Using MACE-MPA-0 in MACE, we look for the strain along [11-20] under uniaxial stress that brings the mean nearest-neighbour distance of SiC (P6_3mc) to 1.8859 Å, within 0.0008 Å. We're limited here, because the only settings available for a run are -2, -1, 0, +1 and +2 %.

Our opening run at 0 % yields 1.9000 Å.

The value so far is too high, and since stretching a crystal usually moves its atoms apart, the next setting to try is -2 %, which gives 1.8859 Å.

That is within the tolerance of the target, so the search stops here.